This entry seeks, among 11 crystals that contain scandium, one with a band gap of 1.20 eV, within 0.20 eV. The band gap is calculated for one candidate at a time with r2SCAN in VASP 6.6.1.

Known values of the mean nearest-neighbour distance from earlier calculations are collected for all candidates here.

```
candidate,structure,mean nearest-neighbour distance (Å)
ScBiO3,I4/mcm,2.14
ScNbSiGeO8,I-4m2,1.75
Sc3InO6,Pc,2.08
LuScTi2O7,C2/m,1.89
Sc2AlRuO6,R-3,1.95
Sc3AlGa4As8,Pm,2.49
ScCo5,P6/mmm,2.45
ScAlCO,R-3m,1.99
Sc2TaNbO8,Pnc2,1.97
ScVO4,I4_1/amd,1.78
YSc5N6,Pmmm,2.26
```

In earlier results for crystals that contain scandium, crystals whose mean nearest-neighbour distance is larger mostly had a smaller band gap. The search follows this rule within the family.

The first candidate is ScCo5, with a band gap of 0.00 eV. With the result too low, YSc5N6 is chosen for its smaller mean nearest-neighbour distance of 2.26 Å. It returns 0.36 eV. Joining the two latest results by a straight line points to a mean nearest-neighbour distance of roughly 1.82 Å. ScVO4, with 1.78 Å, is nearest among those left and yields 2.99 eV. Linear estimate: a mean nearest-neighbour distance near 2.11 Å. The closest remaining candidate is Sc3InO6, at 2.08 Å, with a result of 4.41 eV. The result for Sc3InO6 moved away from the target, against the rule of thumb, so the mean nearest-neighbour distance is not all that counts. Since the result exceeds the target, ScBiO3 follows, its mean nearest-neighbour distance being larger at 2.14 Å. The result is 1.27 eV. This crystal matches the target of 1.20 eV and is the one that was looked for. The search ends after five runs.